Which of 12 crystals of space group C2 has a band gap of 1.914 eV, within 0.300 eV? We calculate the band gap with GLLB-SC in GPAW, one candidate at a time. Before these calculations, the crystal structures had been relaxed with a different method, PBE. For every candidate, the mean atomic mass is already known. The table lists it.

| candidate | mean atomic mass (u) |
|---|---|
| HfSi2O6 | 37 |
| Ge4Se5S3 | 65 |
| Si2SnCO8 | 26 |
| ZrSiO4 | 31 |
| Hf2GeO6 | 58 |
| TiSi2O6 | 22 |
| Au2BiAsO8 | 67 |
| ZnHg2Te3 | 142 |
| Mg3Zn2CdHg2Te8 | 109 |
| ZrSi2O6 | 27 |
| Ti3GeO8 | 29 |
| NaLiTaNbO6 | 40 |

When we look at earlier results for crystals of space group C2, a higher mean atomic mass tends to go with a smaller band gap. That gives us a sensible way to choose.

The first candidate is Ge4Se5S3, and its band gap comes out as 3.113 eV.

We are above the target, so we go to Au2BiAsO8, whose mean atomic mass of 67 u is higher. This gives 2.568 eV.

Too high. The next candidate should have a higher mean atomic mass, so we take Mg3Zn2CdHg2Te8, at 109 u, and get 1.809 eV.

This is within the tolerance of the target, so this crystal is the one we were looking for.